## Choosing the biaxial strain in the (001) plane that gives TaNbAsP (Pmm2) a target mean nearest-neighbour distance

We search for the biaxial strain in the (001) plane that gives TaNbAsP (Pmm2) a mean nearest-neighbour distance of 2.577 Å within 0.001 Å. The mean nearest-neighbour distance is calculated with PBE in CP2K 2026.2. Only the settings -1.5, -0.75, 0, +0.75 and +1.5 % are available for calculation.

The search starts at 0 %, which gives 2.570 Å. The last result was too low. The relevant physical fact is that stretching a crystal usually moves its atoms apart. Accordingly, +0.75 % was chosen next. This run gave 2.577 Å. This result matches the target of 2.577 Å within the tolerance. The search ends here, after two runs.